The aim is the share of Sb replaced by Bi that brings the lattice parameter c of Mg3Sb2 (P-3m1) to 7.422 Å within 0.008 Å. The calculations use PBE in GPAW 26.7.0. Calculations are available only at 0, 25, 50, 75 and 100 %.

The calculation at 25 %, the starting point, gives 7.302 Å.

The value is too low. One run cannot indicate the direction, so we add a second run at 75 %, which gives 7.395 Å.

A straight line through the last two runs reaches the target at about 90 %. The nearest available setting, 100 %, gives 7.436 Å.

Neither 75 % nor 100 % reaches 7.422 Å within the tolerance, although the two neighbouring settings bracket it. A linear fit through both results gives about 91 %. The best available setting is 100 %, with 7.436 Å.